Question: at which biaxial strain in its plane does the film height of PtSeS (single layer) reach 2.54 Å, within 0.01 Å? We answer this with r2SCAN calculations in GPAW 26.7.0. Runs can be done at -3, -1.5, 0, +1.5 and +3 % and nowhere else. Any answer has to come from one of these settings.

Starting point: 0 %. This gives 2.66 Å. Too high so far. We do not yet know which way to move, so we test -1.5 %. This gives 2.72 Å. Drawing a straight line through the last two results gives about +3.0 %. The next run is at +3 %, the nearest option. The result is 2.54 Å. This matches 2.54 Å within the tolerance. No further runs are needed.

The runs above are summed up in the next table. Rows follow the order of the runs.

| strain (%) | height (Å) |
|---|---|
| 0 | 2.66 |
| -1.5 | 2.72 |
| 3 | 2.54 |